### Finding the share of Se replaced by S that gives Zn3CdTeSe3 (Pmm2) the lattice parameter b we want

For Zn3CdTeSe3 (Pmm2), we look for the share of Se replaced by S that brings the lattice parameter b to 4.211 Å, within 0.007 Å. Each run uses PET-OMat-S in UPET 0.3.1. The runs are limited to 0, 33.3, 66.7, 83.3 and 100 %, and nothing in between.

We start at 100 % and get 4.069 Å.

Starting at an end of the range, we get a value that is too low. That leaves one direction to search in. 66.7 % comes next and gives 4.124 Å.

A straight line through the last two runs hits the target at about 14 %. The nearest setting we can use is 0 %, and it gives 4.216 Å.

We are within the tolerance now, so we can stop. In total it takes three runs.